Goal: a strain normal to the plane of −2.249 % (tolerance 0.300 %) for TiO2 (I4_1/amd), by adjusting the biaxial strain in the (001) plane. Method: LDA in CP2K. Only the settings -1.6, -0.8, +0.8 and +1.6 % are open to me for calculations.

I began with a run at −1.6 %, which gave 2.708 %. At this point the result is too high. I know that a crystal that is stretched in a plane usually gets thinner across it, so the next setting to try is +0.8 %. It gave −1.224 %. A straight line through the last two runs reaches the target at about +1.43 %. The nearest available setting is +1.6 %, which gave −2.305 %. The result lies within the tolerance of the target, so no further runs are needed.